Finding the strain along [100] under uniaxial stress that gives RuTe2 (Pnnm) a chosen volume per atom

The question is which strain along [100] under uniaxial stress brings the volume per atom of RuTe2 (Pnnm) to 24.220 Å³, within 0.020 Å³. Runs with PBE in CP2K are used to find it. The available runs cover the settings 0, +1.2, +2.4 and +3.6 %. No other setting can be run.

The first run, at +3.6 %, gives 24.483 Å³. It is known that stretching a crystal usually gives it more volume. With the current value too high, this fixes the side on which the next setting lies. The run at +1.2 % gave 24.210 Å³. The target was 24.220 Å³, and this result lies within the tolerance. The search therefore ends.